### How the effective hole mass of H11C16N3 (P-1) depends on pressure

At what pressure does the effective hole mass of H11C16N3 (P-1) come to 2.761 mₑ, to within 0.050 mₑ? I looked for it with HLE16, run in VASP 6.6.1. The geometries come from an earlier relaxation with HSE06+D3. That is not the method behind the values here. At the moment the only settings I can compute are 1, 2, 3 and 4 GPa.

Starting at 4 GPa, I got 2.286 mₑ. My first run sat at the very end of the available settings. Its value came out too low. So the search can only move in one direction. I ran 3 GPa next. The result is 2.508 mₑ.

The linear estimate from the last two runs is about 1.9 GPa. I used 2 GPa, the closest setting, and got 2.786 mₑ. That result meets the target within the tolerance. No further runs are needed.

This table gives each run in the order I made it.

| pressure (GPa) | hole mass (mₑ) |
|---|---|
| 4 | 2.286 |
| 3 | 2.508 |
| 2 | 2.786 |